The aim of this series of runs is to find the biaxial strain in the (110) plane at which the minimum direct gap of GaInN2 (P-4m2) reaches 0.397 eV, within 0.002 eV. Each run is a PBEsol calculation in SIESTA. The settings available for runs are -2, -1, 0, +1 and +2 %, and each run uses exactly one of them.

The first run, at 0 %, gives 0.391 eV. The value is below the target. Since one run alone does not tell in which direction to go, a second one follows at -1 %, giving 0.396 eV. The result falls within the tolerance around the target 0.397 eV, which ended the search after two runs.